The question here is at which biaxial strain in the (11-20) plane the mean nearest-neighbour distance of HfSiC2 (P3m1) reaches 1.9528 Å, within 0.0009 Å, and we answer it with PET-MAD-S 1.6 calculations in UPET. Keep in mind, though, that runs are possible at -1.5, -1, -0.5 and 0 % and nowhere in between.

We start at 0 %, which gives 1.9715 Å. What we have so far is too high. Physics helps here: stretching a crystal usually moves its atoms apart. Following that, the next setting is -1 %, and it gives 1.9588 Å.

A straight line through the last two runs reaches the target at about -1.47 %. The nearest setting we can use is -1.5 %, and it gives 1.9528 Å. This lands close enough to 1.9528 Å, so we are done after three runs.